We have 12 crystals of space group P4/m and want one with a lattice parameter a of 7.6748 Å, give or take 0.1000 Å. Each candidate gets its own SevenNet-0 calculation in SevenNet. The search can draw on the mean atomic mass, known for all candidates and listed below.

```
candidate    mean atomic mass (u)
La4InSnPb4                    162
Rb4BrClF2                      62
HfSnPb2O6                      81
Al5Co4Ni                       43
Sr4Zr3HfO12                    50
VCrNi8                         57
Li2NbBiO6                      41
Sr2HfSnO6                      57
La4InGe4Sn                    108
Cs2CdSnI6                     126
Ni4CuSn5                       89
Sr4ZrHf3O12                    58
```

Earlier results for crystals of space group P4/m show that those with a higher mean atomic mass mostly have a larger lattice parameter a as well. This trend guides the choice of candidates.

Sr4Zr3HfO12 goes first, with a lattice parameter a of 5.8219 Å. To raise the value, we try La4InGe4Sn, with a mean atomic mass of 108 u, which is higher. It returns 7.6689 Å. That matches the target of 7.6748 Å, and the search ends after two runs.